Which of 8 crystals of space group Fm-3m that contain fluorine has a density of 3.80 g/cm³, within 0.03 g/cm³? The density is calculated for one candidate at a time with PBE in VASP 6.6.1. The mean atomic mass of each candidate is already known and listed below.

| candidate | mean atomic mass (u) |
|---|---|
| CsTlF3 | 78.86 |
| Cs2RbGaF6 | 53.50 |
| Rb2NaFeF6 | 36.38 |
| K2NaWF6 | 39.90 |
| Cs2KGaF6 | 48.86 |
| Rb2KCrF6 | 37.60 |
| Cs2NaMnF6 | 45.77 |
| Cs2NaGaF6 | 47.25 |

Previous work on crystals of space group Fm-3m that contain fluorine shows that their mean atomic masses and densities mostly increase together, which guides the selection.

First comes CsTlF3, whose density is 5.66 g/cm³.

This is too high, so a crystal with a lower mean atomic mass is next: K2NaWF6, with 39.90 u. It gives 4.10 g/cm³.

Since the value exceeds the target, Rb2NaFeF6 follows, with a lower mean atomic mass of 36.38 u. It yields 3.78 g/cm³.

With a value this close to the target of 3.80 g/cm³, this crystal is the answer, found after three runs.